For CdCoB2 (Amm2), the density should reach 7.96 g/cm³, give or take 0.02 g/cm³. The setting varied is the pressure, and each run uses LDA in CP2K. Runs are available only at the following settings: 0, 2.5, 5 and 7.5 GPa.

The first calculation is done at 0 GPa and comes out at 7.59 g/cm³. Going to 2.5 GPa is the natural next step, because the value is too low and pressure raises the density. The run at 2.5 GPa gives 7.73 g/cm³. A straight line through the last two runs reaches the target at about 6.6 GPa. The nearest available setting is 7.5 GPa, which gives 7.97 g/cm³. That falls within the tolerance, which completes the search in three runs.